Which pressure gives BP (zinc blende) a longitudinal speed of sound of 11.8 km/s, within 0.1 km/s? Runs with PBE in Quantum ESPRESSO are carried out until this is settled. The setup permits calculations at 0, 5, 10 and 20 GPa, and no other values can be chosen.

The first run, at 0 GPa, gives 11.3 km/s. An extreme setting was tried first. Its result falls short of the target, which leaves settings on one side only. Next: 10 GPa, with 11.8 km/s. This agrees with the target of 11.8 km/s within the tolerance, which concludes the search after two runs.